For PbTe (rock salt), we search for the isotropic strain that brings the shortest interatomic distance to 3.316 Å, allowing a deviation of 0.006 Å. All runs use PBE in the unnamed code. Only the following settings are available for runs: -3, -2, -1.5, -1, -0.5, 0, +1, +1.5, +2, +2.5 and +3 %.

A first calculation at +3 % yields 3.383 Å. At this stage the value is too high. Physics helps with the next step: stretching the lattice lengthens the bonds. We therefore choose 0 %, which gives 3.285 Å. If the value changes linearly, the target lies at about +0.95 %. So we take +1 %, the nearest setting, and find 3.318 Å. We have reached the target of 3.316 Å within the tolerance, which ends the search.